Worked exercise: using PBE in GPAW 26.7.0, determine the thickness of a hydrogen-capped film with (11-20) faces for which the ionisation energy of SiGe (P-6m2) equals 4.455 eV to within 0.030 eV. Before these calculations were made, each structure was relaxed using r2SCAN. We are restricted to the settings 5.9, 7.8, 9.8 and 11.7 Å, since runs are possible at these and at no others.

The opening run is made at 9.8 Å, and it returns 4.582 eV. This is too high, and a single run cannot tell us which way to go, so a second run is made at 11.7 Å. It gives 4.462 eV. This is within the tolerance, so the search stops here.